### Screening crystals that contain sodium by Debye temperature

Target: a Debye temperature of 273 K, within 8 K. Candidates: 14 crystals that contain sodium. I calculate them one by one with PET-MAD-S 1.6, in UPET. Each candidate with its known mean atomic mass:

```
candidate     structure  mean atomic mass (u)
Na2Bi2TeS3           Cm                  86.0
Na4WMoO8          F-43m                  35.7
CsRbNa2Be2F8         P3                  31.0
Na2CuSbI6          P4/m                  99.3
NaHgAsS3             Cc                  65.8
KNaNiF6           F-43m                  26.1
NaSbN2            I-42d                  43.2
CsRbNaScF6     P4_2/mmc                  40.0
NaInW2O8            I-4                  52.8
Na2Mg2SbP          P4mm                  41.2
Na2HF            P4/mmm                  16.5
NaBr          rock salt                  51.4
NaYS2              R-3m                  44.0
K3NaAu8            P3m1                 143.0
```

I rely on a trend seen in earlier results for crystals that contain sodium: a higher mean atomic mass usually means a lower Debye temperature. I start with K3NaAu8. Its Debye temperature comes out at 173 K. Too low a result was obtained, and the next candidate, Na2CuSbI6, was picked for its lower mean atomic mass of 99.3 u. Its result is 124 K. The rule of thumb fails for Na2CuSbI6: its result moved away from the target. The mean atomic mass alone is not enough. I continue. As the value lies below the target, the search continued with NaBr, which has a lower mean atomic mass of 51.4 u and gives 228 K. Linear estimate: the target lies near a mean atomic mass of 30.7 u. The closest remaining candidate is CsRbNa2Be2F8 (31.0 u), which gives 234 K. That is below the target. Next is Na2HF, with a lower mean atomic mass of 16.5 u. Result: 509 K. The last two results, joined by a straight line, point to a mean atomic mass of about 28.9 u. I pick KNaNiF6, at 26.1 u, and get 273 K. That is the crystal sought. I needed six runs to find it.